For ZrTaSnSe6 (P3m1), the strain along [11-20] under uniaxial stress is changed until the volume per atom is 24.364 Å³, within 0.010 Å³. All runs are done with rev-vdW-DF2 in VASP. Only the values -0.5, 0, +0.5 and +1 % can be sampled in the calculations.

The starting point is −0.5 %. It gives 24.289 Å³.
The value so far is too low. We know that stretching a crystal usually gives it more volume. The next run therefore used 0 %. It gave 24.358 Å³.
This result lies close enough to the target of 24.364 Å³. The search stops after two runs.